The aim is to find the share of S replaced by Se at which the density of MgHgS2 (P-4m2) reaches 5.0 g/cm³, within 0.1 g/cm³. Calculations with PBEsol in VASP 6.6.1 are used to answer this. Runs can be performed at 0, 25, 75 and 100 %, and at no settings in between.

The first run, at 75 %, gives 5.6 g/cm³. As the result is too high and the direction of change is not yet known, we try 25 % next and obtain 5.2 g/cm³.

The last step brought the value closer but not far enough, so 0 % is tried next, with a result of 5.0 g/cm³. This meets the target of 5.0 g/cm³ within the tolerance, so the search stops after three runs.